The task: find the share of Pb replaced by Cd at which PbSe (rock salt) has a maximum zone-centre vibration frequency of 146.99 cm⁻¹, give or take 3.00 cm⁻¹. Each trial is a PET-OMat-S calculation run in UPET. The available settings are limited to 0, 25, 50, 75 and 100 %.

As a starting point we take 25 %, which gives 89.03 cm⁻¹. The result falls short, and we do not yet know which way to move. Trying 75 % gives 133.73 cm⁻¹. From the last two results, a straight line suggests about 90 %. So we try 100 %, the nearest available setting. The result is 146.52 cm⁻¹. That is close enough to the target of 146.99 cm⁻¹, and we can stop.

To keep track of the steps, the following table gives each run in turn, starting with the first.

| share replaced (%) | max. vibration at Γ (cm⁻¹) |
|---|---|
| 25 | 89.03 |
| 75 | 133.73 |
| 100 | 146.52 |